The biaxial strain in the (0001) plane is varied until the volume per atom of AlIr (P3m1) equals 14.413 Å³ to within 0.030 Å³. Each run is a calculation with MACE-MPA-0 in MACE. Runs can be carried out at -3, -2, -1 and 0 % only.

A first calculation is carried out at -1 %. It gives 14.252 Å³. With the value too low, the relation that stretching a crystal usually gives it more volume determines the side on which to continue. The run at 0 % returns 14.428 Å³. The deviation from 14.413 Å³ is within the tolerance. The search is therefore complete after two runs. From the runs on either side, the setting that gives exactly 14.413 Å³ is estimated by interpolation to be about -0.09 %.